The task is to find which of 11 crystals of space group Pm that contain silicon has a density of 7.2 g/cm³, within 0.2 g/cm³. For this, the density of one candidate after another is calculated with PET-OMat-S, using UPET 0.3.1.

Each candidate has a known mean atomic mass, and these values are listed in the following table.

| candidate | mean atomic mass (u) |
|---|---|
| TaNiIr2Si4 | 92.1 |
| Si6SnC | 37.4 |
| ZrNiPt2Si4 | 81.6 |
| SnGeSiC | 57.9 |
| Zr3NiSi4 | 55.6 |
| ZrHf2PdSi4 | 83.4 |
| Co2Pt2SiSn3 | 111.5 |
| Ni2Ru2SiGe3 | 70.7 |
| NiPt2IrSi4 | 94.2 |
| HfTiMo2Si4 | 66.3 |
| PdPt3Si3Ge | 106.1 |

Among crystals of space group Pm that contain silicon, a higher mean atomic mass has mostly been found together with a higher density in earlier results. The search is guided by this rule. First, Ni2Ru2SiGe3 is calculated, and a value of 8.4 g/cm³ is found. A lower mean atomic mass should bring the value down, so SnGeSiC is chosen, with 57.9 u. Its result is 5.1 g/cm³. A linear estimate from the last two results gives a mean atomic mass of about 66.0 u for the target. Among those left, HfTiMo2Si4 is nearest with 66.3 u. It gives 7.3 g/cm³. This crystal is therefore the one that was looked for, and the search is complete.